Searching crystals with the half-Heusler structure for a target Fermi velocity

The search covers 9 crystals with the half-Heusler structure and seeks a Fermi velocity of 6.5 ×10⁵ m/s, within 0.2 ×10⁵ m/s, using PBE in GPAW 26.7.0 for one candidate after another. A separate method, PBEsol, supplies the relaxed crystal structures used here. The following table lists the mean atomic mass of each candidate, which is already known.

| candidate | mean atomic mass (u) |
|---|---|
| MnPtP | 93.7 |
| MnPtSb | 123.9 |
| InCuPt | 124.5 |
| MnPtSn | 122.9 |
| GaInPt | 126.5 |
| MnPtAs | 108.3 |
| VRuSi | 60.0 |
| GaCuPt | 109.4 |
| RuSiGe | 67.3 |

The search relies on a trend from earlier results for crystals with the half-Heusler structure: where the mean atomic mass is higher, the Fermi velocity is mostly higher as well.

The first result, for GaCuPt, is 9.4 ×10⁵ m/s. That is too high, so the next candidate has a lower mean atomic mass: MnPtP, with a mean atomic mass of 93.7 u. It gives 5.3 ×10⁵ m/s. Too low. A candidate with a higher mean atomic mass follows, namely MnPtAs at 108.3 u, and yields 6.4 ×10⁵ m/s. The crystal therefore fits the target, which ends the search.